Goal: a density of 6.160 g/cm³ for SrCeO3 (P3m1), within 0.010 g/cm³, by varying the biaxial strain in the (0001) plane. All runs use PBEsol+U in the unnamed code. Runs are possible only at -3, -2, -1 and 0 %.

The first run, at −1 %, gives 6.132 g/cm³. It is known that stretching a crystal usually lowers its density. As the value so far is too low, −2 % is chosen next and yields 6.190 g/cm³. The target 6.160 g/cm³ lies between the results for the neighbouring settings −2 % and −1 %, but neither is within the tolerance. The closest is −1 %, with 6.132 g/cm³. A straight line between the two results reaches the target at about −1.5 %.